We run GPAW with HSE06@PBE at several values of the pressure until the minimum direct gap of Ba2SiO4 (Pnma) lies within 0.01 eV of 6.70 eV. A relaxation with PBEsol precedes these calculations and fixes the structures. We restrict the calculations to the settings 0, 1.5, 3 and 6 GPa, since the setup admits no others.

The first run, at 0 GPa, gives 6.65 eV.

With the first setting at the edge of the range and its value too low, the search has only one direction to go. It proceeds to 3 GPa, which gives 6.75 eV.

From a linear estimate through the last two points, the target lies at about 1.5 GPa. At the nearest setting, 1.5 GPa, we find 6.70 eV.

With this result inside the tolerance around the target of 6.70 eV, the search concludes after three runs.